### Selection among crystals that contain titanium by formation energy

Among 16 crystals that contain titanium we look for a crystal whose formation energy is -2.78 eV/atom to within 0.10 eV/atom. Each candidate is calculated separately with PBEsol, using Quantum ESPRESSO. The table below gives the volume per atom of every candidate, taken from earlier calculations.

```
candidate             volume per atom (Å³)
ZrHfTi4N6 (Pm)                       10.14
ZrTiGe2 (P-6m2)                      17.41
TiGa2Ag (P4/mmm)                     15.56
HfTi2TaSi4Ge4 (C222)                 15.23
TiNbSi2Ge2 (F222)                    14.88
Ti2NiPtSi2 (Pmn2_1)                  13.70
TiNi4W (C2/m)                        11.94
TiVO4 (Cmmm)                         10.03
SrCaTi2O6 (Fm-3m)                    11.58
TiCoPtRu (Pmmm)                      13.13
HfTi2TaSi4 (Pmmm)                    15.23
ZrHfTi2Si4 (Pmmm)                    15.73
ZrTiCd2O6 (R3)                       12.44
TiNb2C3 (Immm)                       10.67
Ti2AlCu (P4/mmm)                     14.62
SrCaZrTiO6 (Pmm2)                    13.07
```

Among crystals that contain titanium, earlier results show a common trend: the larger the volume per atom, the higher the formation energy, in most cases. This trend directs the search.

The calculation for HfTi2TaSi4Ge4, the first candidate, gives a formation energy of -0.53 eV/atom. The value is too high. Moving to a smaller volume per atom, we calculate TiNb2C3, whose volume per atom is 10.67 Å³, and obtain -0.77 eV/atom. The result is above the target. The next candidate should have a smaller volume per atom, and TiVO4 (volume per atom 10.03 Å³) gives -2.76 eV/atom. Since this value is within the tolerance of the target, the crystal is the one sought, found after three runs.